At which thickness of a film with (110) faces does the electron affinity of CdSe (zinc blende) reach 3.8 eV, within 0.1 eV? We answer this with calculations using PBE0@PBE in GPAW 26.7.0. Before these calculations, the crystal structures had been relaxed with a different method, PBEsol. One practical point before we go on: calculations can be done only at 4.3, 8.6, 12.9 and 17.2 Å.

The calculation at 17.2 Å comes first and gives 4.1 eV.

Here is what we know so far: the first run used the end of the range, and its value is too high. The remaining settings all lie on one side of it. Trying 8.6 Å next, we get 3.7 eV.

That is close enough to the target of 3.8 eV, so the search stops here after two runs.